From a set of 15 crystals of three elements, a crystal with a formation energy of -0.8859 eV/atom (tolerance 0.1000 eV/atom) is sought. The calculations are carried out with RPBE in SIESTA, for one candidate at a time. The table below shows the mean nearest-neighbour distance of each candidate, as obtained in earlier calculations.

| candidate | mean nearest-neighbour distance (Å) |
|---|---|
| Zr3Ta2Si3 (P6_3/mcm) | 2.725 |
| HfTaC (R3m) | 2.222 |
| SiGeO4 (P2_1) | 1.697 |
| ScAlO3 (R3c) | 1.939 |
| NiAs2O6 (P-31m) | 1.927 |
| W2SiGe3 (Amm2) | 2.695 |
| Cd3SeC (Pmmm) | 2.433 |
| TiNbMo (I4mm) | 2.760 |
| W2MoO9 (P4/mmm) | 1.920 |
| Sc3In2N5 (C2/m) | 2.267 |
| TaWMo2 (P2/m) | 2.774 |
| InB6Sb7 (R3m) | 2.360 |
| Co6WMo (P-6m2) | 2.524 |
| RhIrO4 (Cmmm) | 1.978 |
| GaInTe2 (P4/mmm) | 3.108 |

The search is guided by earlier results for crystals of three elements: in these, a larger mean nearest-neighbour distance is mostly accompanied by a higher formation energy. Calculated first, TiNbMo gives a formation energy of -0.0632 eV/atom. With the value too high, InB6Sb7 is chosen next for its smaller mean nearest-neighbour distance of 2.360 Å. The calculation returns 0.3695 eV/atom. The result for InB6Sb7 runs against the expected trend, moving away from the target. The mean nearest-neighbour distance therefore offers only partial guidance, and the search continues. With the value too high, W2MoO9 is chosen next for its smaller mean nearest-neighbour distance of 1.920 Å. The calculation returns -2.0400 eV/atom. From the last two results, a linear estimate suggests a mean nearest-neighbour distance of about 2.131 Å. The nearest candidate still available is HfTaC, with a mean nearest-neighbour distance of 2.222 Å. It returns -0.6084 eV/atom. That is too high, so the next candidate has a smaller mean nearest-neighbour distance: RhIrO4, at 1.978 Å. It gives -0.7201 eV/atom. Too high, so NiAs2O6 is tried next, with a smaller mean nearest-neighbour distance of 1.927 Å. Its result is -0.8456 eV/atom. At -0.8456 eV/atom, the result for NiAs2O6 meets the target, and the search concludes after six runs.